Target for this search: a volume per atom of 27.451 Å³ for Cd2Hg2SeS3 (P3m1), within 0.020 Å³, set by choosing the biaxial strain in the (11-20) plane. The runs are done with SevenNet-0 in SevenNet 0.13.0. At present, the calculations can be carried out at -1.5, -1, -0.5 and 0 % only.

A first run at 0 % comes out at 27.555 Å³.

At present the value is too high. Physics tells us that stretching a crystal usually gives it more volume, so -1 % comes next. Its result is 27.325 Å³.

The linear estimate through the last two points is about -0.45 %. At -0.5 %, the nearest setting available, the result is 27.439 Å³.

With this result inside the tolerance, no further runs are needed.